Calculations with PBEsol, done in Quantum ESPRESSO, are used to find the pressure at which the transverse speed of sound of Mg (hcp) comes to 3.50 km/s, within a tolerance of 0.01 km/s. For reference, the available settings are 0, 0.5, 1 and 2 GPa, and no others.

Starting at 0.5 GPa, the calculation gives 3.39 km/s. The value is below the target, and a single run cannot tell the direction, so we try 0 GPa next. The result is 3.35 km/s. From the last two runs, a linear estimate gives roughly 1.87 GPa. The next run is at 2 GPa, the nearest available setting, with a result of 3.51 km/s. The value is now close enough to 3.50 km/s, and the search ends after three runs.